For SrCu2O3 (Cmmm), the strain along [001] under uniaxial stress is varied until the volume per atom is within 0.03 Å³ of 13.81 Å³. All runs use MACE-MPA-0 in MACE 0.3.16. The data set contains runs at -3, -1.5, 0, +1.5 and +3 % and at no other settings.

The search starts at +3 %, which gives 14.00 Å³. +1.5 % is chosen next. The value so far is too high, and stretching a crystal usually gives it more volume. The run with +1.5 % gives 13.82 Å³. The result matches 13.81 Å³ within the tolerance. The search ends after two runs.